Search of crystals of space group Fm-3m for a given bulk modulus

Among 11 crystals of space group Fm-3m, one with a bulk modulus of 245.33 GPa, within 6.00 GPa, is sought. Candidates are calculated one at a time with PET-OMAD-S in UPET.

Values of volume per atom for the candidates, taken from earlier calculations:

| candidate | volume per atom (Å³) |
|---|---|
| Ba2YBiO6 | 15.735 |
| Sr2CuWS6 | 20.642 |
| TaNb3 | 17.585 |
| NaTl2RhF6 | 15.260 |
| V3Mo | 13.470 |
| Sr6SnO8 | 17.042 |
| Nb3Mo | 16.871 |
| AuPt7 | 15.223 |
| Ta3Mo | 16.936 |
| Nb3Ag | 17.270 |
| LiW2O6 | 12.514 |

Earlier results for crystals of space group Fm-3m show that a larger volume per atom mostly goes with a lower bulk modulus. This guides the choice among the candidates.

First candidate: Ta3Mo, giving 193.72 GPa. Too low, hence a smaller volume per atom. AuPt7, at 15.223 Å³, gives 244.85 GPa. With the result inside the tolerance of the target, this crystal is the one sought. The search took two runs.